For TaNbCN (Pmm2), the biaxial strain in the (010) plane giving a volume per atom of 11.31 Å³ (within 0.03 Å³) is determined by a series of PBEsol runs in the unnamed plane-wave code. Calculations are available for -1.2, 0, +1.2 and +2.4 % only.

The search is started at 0 %, which gives 10.95 Å³. So far the value is too low. +1.2 % is tried next, since stretching a crystal usually gives it more volume. It gives 11.14 Å³. The target is estimated at about +2.3 % by a straight line through the last two points. A run at +2.4 %, the nearest available setting, gives 11.33 Å³. The target is thus met within the tolerance after three runs.